Which strain along [111] under uniaxial stress yields a uniaxial stress of 4.957 GPa (within 0.700 GPa) for ScIn3N4 (Pm-3m)? We answer with PBE calculations in VASP 6.6.1. The set of possible settings consists of -2.4, -1.2, +1.2 and +2.4 % and nothing in between.

We begin with −1.2 %. The result is −3.512 GPa. The current result is too low. We use the fact that more stretching needs more tensile stress and choose +1.2 % as the next setting. This run gives 3.525 GPa.

That moves toward the target but falls short, so the next run is at +2.4 %, which yields 7.040 GPa. The target 4.957 GPa lies between the results for +1.2 % and +2.4 %, which are neighbouring settings, but neither result falls within the tolerance. The closest is +1.2 %, with 3.525 GPa. A straight line between the two results reaches the target at about +1.7 %.